YPtSn (half-Heusler): adjusting share of Sn replaced by Ge to reach a wanted mean nearest-neighbour distance

The aim here is a mean nearest-neighbour distance of 2.836 Å for YPtSn (half-Heusler), accurate to 0.004 Å, and the setting to vary is the share of Sn replaced by Ge. All runs use r2SCAN in the unnamed code. It is worth stating the constraint explicitly: the only settings available for runs are 0, 25, 50, 75 and 100 %.

A first run at 50 % yields 2.817 Å. We are too low, but one run does not show which direction raises the value. A second run at 100 % gives 2.778 Å. Treating the last two runs as lying on a straight line, the target falls at about 26 %. At 25 %, the nearest available setting, we find 2.834 Å. That meets the tolerance, and we can stop after three runs.